Finding the thickness of a film with (0001) faces that gives Na3Sb (P6_3/mmc) a chosen electron affinity

Let us ask at what thickness of a film with (0001) faces the electron affinity of Na3Sb (P6_3/mmc) equals 2.231 eV, allowing a tolerance of 0.005 eV. The answer comes from calculations with PBE+D3(BJ), made in CP2K. The geometry of each crystal comes from an earlier relaxation with r2SCAN, which is a different method from the one used here. For this question the available settings are 4.8, 9.5, 14.3 and 19.1 Å, and the answer must be drawn from among them.

A first calculation at 19.1 Å yields 2.270 eV.

A value that is too high at the very edge of the range leaves only one side to search. Of the settings on that side, 9.5 Å comes next. It gives 2.230 eV. The target of 2.231 eV is thus met within the tolerance, and the search ends.